# Screening of films with (10-10) faces that contain tellurium for ionisation energy

This memo describes a search among 12 films with (10-10) faces that contain tellurium for one with an ionisation energy of 5.660 eV, within 0.050 eV. Candidates are calculated one by one with HSE06@PBE in GPAW 26.7.0. The calculations were performed on structures that had been relaxed beforehand with PBEsol.

The table below lists the band gap of each candidate, as known from earlier calculations.

```
candidate        crystal structure                     film  band gap (eV)
Zn2TeSe(10-10)                   –   7 Å, Se at the surface            2.8
HgTe(10-10)                 P3_121                   10.4 Å            0.9
Cd3Te2Se(10-10)                  –  12 Å, Se at the surface            1.9
ZnTe(10-10)                      –   7 Å, Te at the surface            2.6
Zn3Te2S(10-10)                   –   11 Å, S at the surface            2.3
Cd3Te2S(10-10)                   –   12 Å, S at the surface            1.8
Zn3Te2Se(10-10)                  –  11 Å, Se at the surface            2.4
Zn4TeSe3(10-10)                  –  14 Å, Te at the surface            1.9
CdTe(10-10)                 P3_121                    5.2 Å            1.3
MgTe(10-10)               wurtzite                    4.0 Å            3.6
Zn2TeS(10-10)                    –    7 Å, S at the surface            2.8
Sn3Te2Se(10-10)              P-3m1                   15.1 Å            0.3
```

Earlier results for films with (10-10) faces that contain tellurium show that those with a larger band gap mostly have a higher ionisation energy. This guides the choice of the next candidate. The search begins with Sn3Te2Se(10-10). Its ionisation energy is calculated as 4.272 eV. The result lies below the target, so Zn3Te2Se(10-10) is taken next because of its larger band gap of 2.4 eV. It gives 5.920 eV. From a straight line through the previous two results, the target should lie at a band gap of about 2.1 eV. The nearest remaining crystal, Zn3Te2S(10-10) at 2.3 eV, gives 5.926 eV. The result for Zn3Te2S(10-10) moved away from the target, contrary to the rule of thumb. This indicates that the band gap is not the sole factor. The search continues. To lower the result, the next crystal has a smaller band gap: Cd3Te2Se(10-10), at 1.9 eV. Its calculation gives 5.926 eV. To lower the result, the next crystal has a smaller band gap: CdTe(10-10), at 1.3 eV. Its calculation gives 5.694 eV. The search concludes with CdTe(10-10), whose value of 5.694 eV is within tolerance of the target of 5.660 eV.